Selecting from crystals that contain tellurium by longitudinal speed of sound

The question is which of 13 crystals that contain tellurium comes within 0.030 km/s of a longitudinal speed of sound of 3.156 km/s. Calculations with PBE in VASP check one candidate at a time. For every candidate, the mean atomic mass is known in advance:

| candidate | structure | mean atomic mass (u) |
|---|---|---|
| ZnCd2Te2Se | P3m1 | 104.1 |
| Mg3Zn2CdTe6 | P3m1 | 90.1 |
| CdTe | zinc blende | 120.0 |
| Zn2TeSe | P4/mmm | 84.3 |
| Cd2TeSe | R3m | 107.8 |
| Cd3Te2Se | Imm2 | 111.9 |
| Mg4TeS3 | Amm2 | 40.1 |
| Zn3Te2Se | P3m1 | 88.4 |
| Y2Te2S | P-6m2 | 93.0 |
| Cd4TeS3 | P-43m | 84.2 |
| Cd4TeS3 | Pmm2 | 84.2 |
| ZnHgTeSe | P3m1 | 118.1 |
| Te5Se | P2 | 119.5 |

Earlier results on crystals that contain tellurium guide the selection. Where the mean atomic mass is higher, the longitudinal speed of sound is mostly lower.

The first candidate is Cd4TeS3 (P-43m), with a longitudinal speed of sound of 3.748 km/s. The value is too high. Next comes ZnCd2Te2Se, with a higher mean atomic mass of 104.1 u, and it gives 3.376 km/s. By a straight line through the last two results, the target lies near a mean atomic mass of 115.9 u. Closest among those left is ZnHgTeSe with 118.1 u, and it gives 3.167 km/s. The result matches the target of 3.156 km/s within the tolerance. This is the crystal the search looks for.